### A target band gap among crystals of three elements

We search 12 crystals of three elements for a band gap of 1.75 eV, within 0.10 eV, calculating one candidate at a time with HSE06@PBE in GPAW 26.7.0. The calculations use crystal structures that had already been relaxed with another method, r2SCAN.

The table below gives the mean atomic mass of each candidate, which is already known.

<table>
<tr><th>candidate</th><th>structure</th><th>mean atomic mass (u)</th></tr>
<tr><td>ZrSeO</td><td>P4/nmm</td><td>62</td></tr>
<tr><td>Al4Sb3P</td><td>Pmm2</td><td>63</td></tr>
<tr><td>Ga2HgSe4</td><td>I-4</td><td>94</td></tr>
<tr><td>Na2HgO2</td><td>I4/mmm</td><td>56</td></tr>
<tr><td>MgGeAs2</td><td>I-42d</td><td>62</td></tr>
<tr><td>InBO3</td><td>R-3c</td><td>35</td></tr>
<tr><td>BPO4</td><td>P3_121</td><td>18</td></tr>
<tr><td>Rb2CaH4</td><td>I4/mmm</td><td>31</td></tr>
<tr><td>YAlO3</td><td>cubic perovskite</td><td>33</td></tr>
<tr><td>BiClF2</td><td>P4/mmm</td><td>71</td></tr>
<tr><td>AlGa4P5</td><td>Imm2</td><td>46</td></tr>
<tr><td>Cd5Te4Se</td><td>Imm2</td><td>115</td></tr>
</table>

Since earlier results for crystals of three elements show that a higher mean atomic mass mostly comes with a smaller band gap, we choose the next candidate with this in mind. The search starts with Na2HgO2, for which the result is 3.09 eV. Since the result is above the target, we turn to a crystal with a higher mean atomic mass, namely BiClF2 (71 u). It gives 2.44 eV. A straight line through the last two results puts the target at a mean atomic mass of about 87 u. Of the candidates left, Ga2HgSe4 comes nearest with 94 u, and it gives 1.77 eV. We have therefore found the crystal in question and can stop here.